## Screening films that contain lead for a target minimum direct gap

This search covers 11 films that contain lead. The target minimum direct gap is 1.416 eV, with a tolerance of 0.040 eV. One candidate at a time is calculated with PBE, using VASP 6.6.1.

The table below gives the mean nearest-neighbour distance for each candidate. These values come from earlier calculations.

\begin{tabular}{lrrr}
\hline
candidate & crystal structure & film & mean nearest-neighbour distance (Å) \\
\hline
Cs2PbCl6(111) & Fm-3m & 18.8 Å & 2.840 \\
SnPbTeS(11-20) & R3m & 4.4 Å & 2.760 \\
Pb3TeSeS(11-20) & P3m1 & 6.6 Å & 2.794 \\
Pb5Se2S3(100) & Imm2 & 4.3 Å & 2.755 \\
Pb2SeS(11-20) & R-3m & 8.6 Å & 2.792 \\
Pb5SeS4(100) & C2/m & 18.5 Å & 2.853 \\
SnPb4Se5(11-20) & R-3m & 4.4 Å & 2.832 \\
PbSe(110) & rock salt & 13.1 Å & 2.907 \\
Sn2Pb3Se3S2(11-20) & R-3m & 8.6 Å & 2.763 \\
SnPb2SeS2(11-20) & P3m1 & 4.3 Å & 2.713 \\
SnPbTe2(110) & P4/mmm & 9.7 Å & 3.175 \\
\hline
\end{tabular}

Earlier results for films that contain lead show a pattern. Those with a larger mean nearest-neighbour distance mostly have a smaller minimum direct gap. This guides our choice among them.

Pb5Se2S3(100) is the first candidate. It gives a minimum direct gap of 1.669 eV. The value is too high. We therefore choose a crystal with a larger mean nearest-neighbour distance. That crystal is SnPb4Se5(11-20), with 2.832 Å. It gives 1.431 eV. The result lies within the tolerance. So this is the crystal sought.